# Screening crystals of space group Imm2 by transverse speed of sound

Target: transverse speed of sound of 2.217 km/s ± 0.050 km/s among 16 crystals of space group Imm2. Candidates are calculated one by one with Stillinger-Weber in LAMMPS. The mean atomic mass is already known for every candidate:

```
candidate     mean atomic mass (u)
Zn2HgTe3                     119.0
ZnCd2Hg2S5                    85.2
Zn4HgTeSe4                    90.6
ZnCd2Hg2Te5                  132.9
ZnCd2Te3                     112.2
Cd3HgTe3S                    119.1
ZnCd2Hg2Se5                  108.6
Zn5TeSeS3                     63.0
Cd2Hg3Te3Se2                 136.7
Zn2CdHg2S5                    80.5
ZnHg2Te2S                    125.6
Cd3SeS2                       80.1
Zn3SeS2                       56.5
Hg3TeSeS                     140.1
Zn5TeSe3S                     72.3
ZnCdHgTe3                    126.9
```

The choice of candidates follows a trend seen earlier for crystals of space group Imm2. Those with a higher mean atomic mass mostly have a lower transverse speed of sound.

The first candidate is Zn3SeS2. Its transverse speed of sound comes out as 2.695 km/s. Too high, so a crystal with a higher mean atomic mass is next: ZnCd2Hg2S5 (mean atomic mass 85.2 u). It gives 2.213 km/s. This crystal matches the target within the tolerance, which ends the search after two runs.